**Finding a target mean nearest-neighbour distance among crystals that contain strontium**

Using SevenNet-l3i5 in SevenNet 0.13.0, we calculate the mean nearest-neighbour distance of 9 crystals that contain strontium one at a time until one reaches 2.2049 Å, within 0.0200 Å. Below we list the mean atomic mass of the candidates, known beforehand.

| candidate | structure | mean atomic mass (u) |
|---|---|---|
| SrSnP | P4/nmm | 79.10 |
| SrLi2TaNbO7 | I4mm | 40.61 |
| SrMg2CO | P3m1 | 32.85 |
| Sr3NbGaO7 | I4mm | 44.79 |
| Ba2SrZr3O9 | Pmm2 | 52.00 |
| Sr2TaAlO6 | P4/mcc | 47.92 |
| SrAuSi3 | I4mm | 73.77 |
| Sr2TiSnO6 | P4/mmm | 43.78 |
| SrRuO3 | P6_3/mmc | 47.34 |

For crystals that contain strontium, earlier results link a higher mean atomic mass to a larger mean nearest-neighbour distance in most cases. We let this steer the search. We start with Sr3NbGaO7, whose mean nearest-neighbour distance comes out at 2.1098 Å. Too low. A higher mean atomic mass should help, so we try Sr2TaAlO6 (47.92 u) and get 2.1138 Å. Since the value lies below the target, we move to a higher mean atomic mass and take Ba2SrZr3O9, at 52.00 u. It yields 2.2579 Å. After three runs, we stop the search. The rule and the results point to a mean atomic mass between 47.92 u and 52.00 u, and no candidate we have not yet tried lies in that window. Ba2SrZr3O9 comes closest, with 2.2579 Å.